## Adjusting the thickness of a film with (100) faces until OsS2 (Pnnm) has the wanted mean nearest-neighbour distance

The question is at which thickness of a film with (100) faces the mean nearest-neighbour distance of OsS2 (Pnnm) reaches 2.2356 Å, within 0.0030 Å. I answer it with PET-MAD-S 1.6 calculations in UPET. I can run the calculations at 4.5, 9, 13.5 and 18 Å and at no other settings.

Starting at 4.5 Å, I get a value of 2.2267 Å. A value below the target came from the very first run, which used an extreme setting. Only the settings on the opposite side are left, and 9 Å is tried next, giving 2.2347 Å. It falls within the tolerance, which ends the search after two runs.